This section searches for the strain along [0001] under uniaxial stress that brings the transverse strain of TiS (NiAs type) to 0.18 %, to within 0.04 %, using PET-OMAD-S calculations in UPET 0.3.1. Calculations can be run only at the settings -1, -0.5, +0.5 and +1 %, so the answer has to be taken from among these values.

A first run is made at +1 %. It gives -0.36 %. It is known that a crystal that is stretched in one direction usually shrinks across it. As the value obtained so far is too low, the search moves to +0.5 %, and the result there is -0.20 %. Drawing a straight line through the two latest points puts the target at roughly -0.69 %. At -0.5 %, the nearest available setting, the result is 0.17 %. This is within the tolerance of the target, so the search ends after three runs.